One candidate at a time, the maximum zone-centre phonon frequency without LO shift of 11 crystals of space group I4mm that contain sulfur is calculated with PET-MAD-S 1.6 in UPET 0.3.1 until one comes to 219.2 cm⁻¹ within 10.0 cm⁻¹.

For each candidate, the mean nearest-neighbour distance from earlier calculations is as follows.

\begin{tabular}{lr}
\hline
candidate & mean nearest-neighbour distance (Å) \\
\hline
ZnPb4Se4S & 2.708 \\
Cd5TeSe2S2 & 2.708 \\
Sn4PbTe3S2 & 2.904 \\
LaYCuS4 & 2.491 \\
BePb4Se4S & 2.586 \\
GeSn4Te3S2 & 2.846 \\
Pb5TeSe2S2 & 2.953 \\
ZrMoS5 & 2.289 \\
Mg5TeSe2S2 & 2.602 \\
HfWS5 & 2.281 \\
TaVS5 & 2.235 \\
\hline
\end{tabular}

Earlier results suggest that, within crystals of space group I4mm that contain sulfur, the maximum zone-centre phonon frequency without LO shift is mostly lower where the mean nearest-neighbour distance is larger. This informs the next choice.

The search starts with HfWS5, which gives 535.5 cm⁻¹.

As the value is above the target, GeSn4Te3S2 is chosen next for its larger mean nearest-neighbour distance of 2.846 Å. It yields 228.4 cm⁻¹.

This crystal is the one sought, and the search ends.